Which of 15 crystals of space group Pmmm has a longitudinal speed of sound of 6.126 km/s, within 0.100 km/s? The longitudinal speed of sound is determined for one candidate at a time with MACE using MACE-MPA-0.

The mean nearest-neighbour distance of each candidate is known from earlier calculations and is listed in the following table.

```
candidate,mean nearest-neighbour distance (Å)
HfSiSn2O8,1.976
MnFeNiCu,2.566
FeCo2Pt,2.505
SiGe2SnO8,1.887
Hf3WO8,2.187
CoNi2Pt,2.507
Fe2NiPt,2.543
Hf3Al5,2.855
TiCoCuPt,2.602
FePt2Mo,2.710
Ni7Cu4PdSn4,2.626
HfNb3O8,2.060
Zr2TiNbO8,2.055
KNaTaNbO6,2.171
NiCuPdSn,2.681
```

Among crystals of space group Pmmm, earlier results indicate that a larger mean nearest-neighbour distance mostly goes together with a lower longitudinal speed of sound, which served as a guide in selecting the next candidate. The first candidate is NiCuPdSn, whose longitudinal speed of sound comes out as 4.585 km/s. Too low a result leads next to KNaTaNbO6, whose mean nearest-neighbour distance of 2.171 Å is smaller, and the calculation gives 7.483 km/s. The linear estimate points to a mean nearest-neighbour distance of about 2.410 Å, and among the crystals still available FeCo2Pt, at 2.505 Å, lies closest. It gives 4.861 km/s. As the result falls short of the target, the search turns to a crystal with a smaller mean nearest-neighbour distance, namely Hf3WO8 (2.187 Å), and obtains 6.188 km/s. The crystal thus satisfies the requirement, and the search concluded after four runs.